Among 9 crystals that contain aluminium, one with an elastic constant C44 of 32 GPa to within 3 GPa is sought. Candidates are calculated one after another, using SevenNet-l3i5 in SevenNet 0.13.0. For each candidate, the mean nearest-neighbour distance from earlier calculations is given in the following table.

| candidate | mean nearest-neighbour distance (Å) |
|---|---|
| Hf4Al2CN (P-3m1) | 2.43 |
| AlGaBi2 (P3m1) | 2.79 |
| Al7Co4Ag3 (P3m1) | 2.53 |
| LiAlFe4Se8 (F-43m) | 2.42 |
| ZrHfAl4C5 (R3m) | 2.09 |
| AlB2As3 (P3m1) | 2.15 |
| Mg2Al3InO8 (R-3m) | 1.97 |
| ScAlGa2N4 (P-42m) | 1.96 |
| Y6Al2C (Fm-3m) | 2.62 |

Earlier results show that for crystals that contain aluminium the elastic constant C44 is mostly lower when the mean nearest-neighbour distance is larger. The choice of candidates follows this trend.

ScAlGa2N4 is calculated first. Its elastic constant C44 is 100 GPa. This is above the target, so a crystal with a larger mean nearest-neighbour distance is taken next: Al7Co4Ag3, with a mean nearest-neighbour distance of 2.53 Å. It gives 32 GPa. This lies within the tolerance, which identifies this crystal as the one sought.